Calculations with PBEsol in VASP were used to find the pressure at which the volume per atom of Sn3Te2Se (P-3m1) is 26.015 Å³, within 0.200 Å³. The setting can only take the values 0, 2, 4 and 8 GPa.

A first run at 4 GPa yields 27.438 Å³. The last value is too high, and pressure lowers the volume per atom. The next setting is therefore 8 GPa, with a result of 25.998 Å³.

The target was 26.015 Å³, and this result is within the tolerance, which ends the search. Interpolated between the runs, 26.015 Å³ exactly corresponds to about 7.95 GPa.